Among 11 tellurium vacancies in crystals that contain selenium, one is sought whose defect formation energy lies within 0.060 eV of 1.394 eV. Each candidate is calculated in turn with PBE+D3(BJ) in VASP 6.6.1. Earlier calculations give the following values of outward shift of the neighbours for the candidates.

```
candidate,crystal structure,defect,mean outward shift of neighbours (Å)
WMo3Te2Se3S3,Pm,"Te vacancy (next to 1 Mo and 2 W), cell of 23 atoms",-0.091
ZrHf3Te3Se5,Pm,"Te vacancy (site 2 of 3), cell of 23 atoms",0.029
Mo2TeSeS2,P3m1,"Te vacancy, cell of 23 atoms",-0.055
In4TeSe2S,P3m1,"Te vacancy, cell of 31 atoms",-0.350
InSb3Te3Se3,P1,"Te vacancy (next to 2 In and 1 Sb), cell of 29 atoms",-0.321
Sb2As2Te3Se3,Cm,"Te vacancy (site 2 of 3), cell of 29 atoms",-0.211
Zr2Te3Se,P3m1,"Te vacancy (site 1 of 3), cell of 23 atoms",0.284
HfTeSe,P3m1,"Te vacancy, cell of 26 atoms",0.282
BiSb3Te4Se2,Cm,"Te vacancy (site 1 of 4), cell of 29 atoms",-0.180
GaIn3Te2Se2,P3m1,"Te vacancy (next to 3 Ga), cell of 31 atoms",-0.172
Sn2TeSe2S,P3m1,"Te vacancy, cell of 23 atoms",-0.020
```

For tellurium vacancies in crystals that contain selenium, previous results show that the defect formation energy is mostly higher where the outward shift of the neighbours is larger. The next candidate is chosen with this in mind.

Candidate 1: the Te vacancy in WMo3Te2Se3S3. Result: 2.328 eV.

The result exceeds the target. The next candidate therefore has a smaller outward shift of the neighbours: the Te vacancy in In4TeSe2S (-0.350 Å), which gives 1.442 eV.

The crystal sought has thus been found, and the search is complete.